Volume per atom of ZnCdF4 (Cmmm) as a function of pressure

Target: a volume per atom of 12.358 Å³ ± 0.060 Å³ for ZnCdF4 (Cmmm), by adjusting the pressure. Calculations: PBEsol, GPAW. Only the settings 0, 3, 6, 9 and 12 GPa are available for runs.

Starting at 0 GPa, the result is 13.338 Å³. The current result is too high, and pressure lowers the volume per atom. The search therefore moves to 6 GPa and obtains 12.646 Å³. A straight line through the two latest runs hits the target near 8.5 GPa, so the next run is at 9 GPa. It gives 12.368 Å³. That is close enough to the target of 12.358 Å³, and no further runs are needed.